Calculations with PET-OMat-S in UPET are used to find the pressure that gives ZrTiW2Si4 (Pmm2) a lattice parameter a of 3.1822 Å, with a tolerance of 0.0070 Å. Runs are available at 0, 4, 8 and 16 GPa and at no intermediate or further settings.

The first calculation is done at 0 GPa and gives 3.3163 Å.

Because pressure usually shortens the lattice parameters, a value that is too high indicates which side to search. The next setting was 8 GPa, and the result was 3.2408 Å.

Drawing a straight line through the last two points puts the target near 14.2 GPa. The run at 16 GPa, the nearest available setting, gives 3.1797 Å.

This is within the tolerance, so the search ends after three runs.